Among 10 crystals of four elements, we search for an effective hole mass of 3.0 mₑ, with a tolerance of 0.1 mₑ. The effective hole mass is calculated for one candidate after another, with HSE06 in the unnamed plane-wave code. The structures used here come from an earlier relaxation with r2SCAN. For each candidate, the minimum direct gap is already known from earlier calculations. The table shows these values.

| candidate | structure | minimum direct gap (eV) |
|---|---|---|
| GaIn4As2P3 | Imm2 | 1.0 |
| La2MgHfO6 | R-3 | 6.3 |
| CuCNO | Cm | 4.3 |
| AlGa2In2As5 | I-4m2 | 1.1 |
| AlGa2InSb4 | P3m1 | 0.6 |
| AlGa2AsP2 | Imm2 | 2.5 |
| MgPb2Te2Se | I4/mmm | 1.5 |
| LiGaSnS4 | I-4 | 3.4 |
| CaBiAsO6 | P312 | 3.4 |
| AlGaSbAs | P3m1 | 0.4 |

Earlier results for crystals of four elements show a trend. Those with a larger minimum direct gap mostly have a larger effective hole mass. I used this to choose the next candidate.

1. First we calculate AlGaSbAs. It gives 0.2 mₑ.
2. The result is below the target. The next candidate should have a larger minimum direct gap. We choose CuCNO, at 4.3 eV. It gives 3.0 mₑ.

This is within the tolerance of the target. So this is the crystal we were looking for.